### On the pressure required for a chosen lattice parameter a in La2ScTiO6 (P4/mmm)

At which pressure does the lattice parameter a of La2ScTiO6 (P4/mmm) reach 5.629 Å, within 0.003 Å? Calculations with PBE in VASP are used to find out. No setting other than 0, 1.5, 3, 4.5 and 6 GPa is available for a run.

The first run, at 6 GPa, gives 5.614 Å.

So far the result is too low. It is known that pressure usually shortens the lattice parameters. The search therefore moves to 4.5 GPa, which gives 5.630 Å.

With the target at 5.629 Å, the result falls within the tolerance. The search therefore stops.